Which of the films with (0001) faces has the wanted ionisation energy

The target is an ionisation energy of 4.4 eV, within 0.1 eV. There are 11 films with (0001) faces to choose from. Candidates are calculated one by one, using r2SCAN in VASP. The table below shows the band gap for each candidate. These values come from earlier calculations.

<table>
<tr><th>candidate</th><th>crystal structure</th><th>film</th><th>band gap (eV)</th></tr>
<tr><td>In2O3(0001)</td><td>R-3c</td><td>12.1 Å</td><td>1.8</td></tr>
<tr><td>BaMo3Te3(0001)</td><td>P6_3/m</td><td>4.6 Å</td><td>1.1</td></tr>
<tr><td>Na3Bi(0001)</td><td>P6_3/mmc</td><td>9.6 Å</td><td>0.6</td></tr>
<tr><td>Zr2HfS6(0001)</td><td>P-3m1</td><td>8.7 Å</td><td>1.0</td></tr>
<tr><td>Lu2S3(0001)</td><td>R-3c</td><td>6.0 Å</td><td>2.3</td></tr>
<tr><td>SnO2(0001)</td><td>P3_221</td><td>14.6 Å</td><td>2.1</td></tr>
<tr><td>TiZnO3(0001)</td><td>R-3</td><td>4.6 Å</td><td>3.3</td></tr>
<tr><td>Ge(0001)</td><td>P6_3/mmc</td><td>13.4 Å, H-capped</td><td>0.5</td></tr>
<tr><td>SiGe(0001)</td><td>P-6m2</td><td>19.3 Å, H-capped</td><td>0.8</td></tr>
<tr><td>Si2Ge2Cl(0001)</td><td>–</td><td>13 Å, H-capped, Cl at the surface</td><td>0.7</td></tr>
<tr><td>Na3Sb(0001)</td><td>P6_3/mmc</td><td>14.3 Å</td><td>1.0</td></tr>
</table>

The choice is guided by earlier results. In films with (0001) faces, the band gap and the ionisation energy mostly rise together. A larger band gap points to a higher ionisation energy.

Lu2S3(0001) is calculated first. The result is 4.9 eV. The result is above the target. A crystal with a smaller band gap is needed. SnO2(0001) has a band gap of 2.1 eV, and it gives 7.7 eV. The result for SnO2(0001) moved away from the target. This goes against the rule of thumb. So the band gap is not all that counts. The search goes on. As the result exceeds the target, the search moves to a smaller band gap. The next candidate, Ge(0001) (0.5 eV), yields 4.4 eV. This is the crystal we were looking for.